**Finding the right pressure for a chosen maximum zone-centre phonon frequency without LO shift in BN (wurtzite)**

For BN (wurtzite), the aim is a maximum zone-centre phonon frequency without LO shift of 1163.7 cm⁻¹, within 2.0 cm⁻¹. The question is what pressure gets there, and PET-OMAD-S calculations in UPET 0.3.1 answer it. Here the choice is restricted: a run can be set up at 0, 4, 8 and 16 GPa, but nowhere else.

The first run, at 0 GPa, gives 1132.5 cm⁻¹. With the first run at a limit of the range and its value too low, the remaining candidates all lie on one side. Trying 4 GPa next gives 1141.9 cm⁻¹. The last two points, joined by a straight line, suggest about 13.3 GPa. Taking the nearest setting, 16 GPa, the result is 1164.3 cm⁻¹. That meets the target within the tolerance, so no further runs are needed.

The table below lists every run described above, in the order in which it was made.

| pressure (GPa) | max. phonon at Γ, no LO shift (cm⁻¹) |
|---|---|
| 0 | 1132.5 |
| 4 | 1141.9 |
| 16 | 1164.3 |